Objective: identify which of 13 crystals that contain nitrogen has an effective electron mass of 0.447 mₑ, within 0.030 mₑ. The effective electron mass is calculated with rVV10 in Quantum ESPRESSO 7.5, one candidate at a time. Candidate band gaps from earlier calculations are tabulated below.

| candidate | structure | band gap (eV) |
|---|---|---|
| Ag2C2SN2O | Pm | 1.9 |
| Al2B2P3N | P-6m2 | 0.9 |
| AlGa4InN6 | Cmm2 | 0.6 |
| BN | R3m | 4.1 |
| BN | P6_3/mmc | 3.6 |
| B6PN5 | R32 | 1.8 |
| B6AsN5 | R32 | 1.5 |
| ZrIN | Pmmn | 1.3 |
| HgH4C3NCl2 | P-1 | 2.5 |
| HgH4C3I2N | P-1 | 1.9 |
| InB2PN2 | Cm | 0.5 |
| HgH4C3Br2N | P-1 | 2.2 |
| BN | Fmm2 | 3.4 |

The choice of candidate follows a trend seen in earlier results for crystals that contain nitrogen. There, a larger band gap mostly comes with a larger effective electron mass. The first candidate is HgH4C3NCl2, with an effective electron mass of 1.496 mₑ. The last value is too high. Moving to a smaller band gap, the next candidate is AlGa4InN6, with 0.6 eV. It gives 0.124 mₑ. A straight line through the last two results places the target at a band gap of about 1.0 eV. Of the remaining candidates, Al2B2P3N is nearest, at 0.9 eV, and gives 0.283 mₑ. From a straight line through the two latest results, the target corresponds to a band gap of about 1.2 eV. The next candidate is ZrIN, at 1.3 eV, with a result of 0.442 mₑ. This crystal satisfies the requirement, so no further candidates are checked. Total: four runs.